Calculations with r2SCAN in the unnamed plane-wave code are used to find the biaxial strain in the (001) plane at which the Fermi velocity of Al3Co (P4/mmm) is 5.68 ×10⁵ m/s, within 0.04 ×10⁵ m/s. Runs can be performed at 0, +0.8, +1.6 and +2.4 % and at no other settings.

The first run, at 0 %, gives 6.27 ×10⁵ m/s. The search began at an extreme of the available settings. The value obtained there was too high, which leaves only settings on one side. Of these, +1.6 % is taken next and gives 5.81 ×10⁵ m/s. From a linear estimate based on the last two runs, the target lies at about +2.05 %. The next run is therefore made at +2.4 %, the nearest available setting, and gives 5.61 ×10⁵ m/s. The available settings do not include one that reaches 5.68 ×10⁵ m/s within the tolerance. The results for the neighbouring settings +1.6 % and +2.4 % lie on either side of it, with +2.4 % the closer at 5.61 ×10⁵ m/s. Linear interpolation between these results gives about +2.12 %.